**Finding the shear strain between [110] and [001] that gives CdS (zinc blende) a chosen minimum direct gap**

The shear strain between [110] and [001] is varied for CdS (zinc blende). The aim is a minimum direct gap of 0.94 eV, with a tolerance of 0.01 eV. Quantum ESPRESSO 7.5 computes each run with PBEsol. The search is limited to the settings 0, +1.5, +3 and +4.5 %.

A run at 0 % comes first. It returns 0.97 eV.

An extreme setting was tried first. The value there is too high. Only one direction is left open. Setting +1.5 % is run next. It yields 0.94 eV.

This matches the target of 0.94 eV within the tolerance. The search ends after two runs.